The question is at which biaxial strain in the (0001) plane the minimum direct gap of ZnSiN2 (R3m) reaches 0.521 eV, to within 0.006 eV. Calculations with FLEUR at the PBEsol level are used to answer it. The crystal structures had previously been relaxed with PBE. Calculations are, however, available only at 0, +0.5, +1 and +1.5 %, so the answer must be drawn from these settings alone.

At 0 %, the calculation yields 0.605 eV. +0.5 % is taken next, because the first run, made at the outermost setting, returned a value that was too high and so left only one direction open. The value at +0.5 % is 0.564 eV. A straight line through the last two runs reaches the target at about +1.02 %. The nearest available setting is +1 %, which gives 0.522 eV. As this is within the tolerance of the target, the search is complete, having required three runs in all.